**Search over biaxial strain in the (0001) plane for a chosen volume per atom of SiC (R3m)**

At which biaxial strain in the (0001) plane does the volume per atom of SiC (R3m) come to 10.77 Å³, within 0.04 Å³? The search answers this with PET-OMat-S calculations in UPET 0.3.1. Calculations are available only at 0, +1.5, +3 and +4.5 %.

The starting point is 0 %. There the value is 10.49 Å³. A result that is too low calls for a change of setting. The change is chosen because stretching a crystal usually gives it more volume. +3 % is taken next. It yields 11.07 Å³. The straight line through the last two points gives +1.4 %. The nearest possible setting is +1.5 %. There the value is 10.77 Å³. The target of 10.77 Å³ is reached within the tolerance. The search ends after three runs.